Selection from films with (111) faces that contain molybdenum by work function

The aim was to find which of 8 films with (111) faces that contain molybdenum had a work function of 4.0 eV, within 0.1 eV. The work function was calculated for one candidate at a time with PBEsol in GPAW 26.7.0. Earlier calculations had already given the mean nearest-neighbour distance of every candidate. These values are listed below.

```
candidate    crystal structure                     film  mean nearest-neighbour distance (Å)
Fe2Mo7(111)                  –   8 Å, Fe at the surface                                2.503
W2Mo7(111)                   –    8 Å, W at the surface                                2.553
Mo(111)                    bcc                    6.3 Å                                2.594
Co3Mo(111)          Cu3Au type                    8.2 Å                                2.414
Nb2Mo7(111)                  –   8 Å, Nb at the surface                                2.603
Ag2Mo9(111)                  –  10 Å, Ag at the surface                                2.626
Nb2Mo9(111)                  –  10 Å, Nb at the surface                                2.610
W2Mo9(111)                   –   10 Å, W at the surface                                2.566
```

For films with (111) faces that contain molybdenum, a larger mean nearest-neighbour distance had mostly gone with a smaller work function in earlier results, and this was used to decide which candidate to try.

The first candidate was Co3Mo(111), with a work function of 5.2 eV.

The value was above the target. A larger mean nearest-neighbour distance was needed, and Mo(111), at 2.594 Å, gave 4.0 eV.

The crystal sought had been found, after two runs.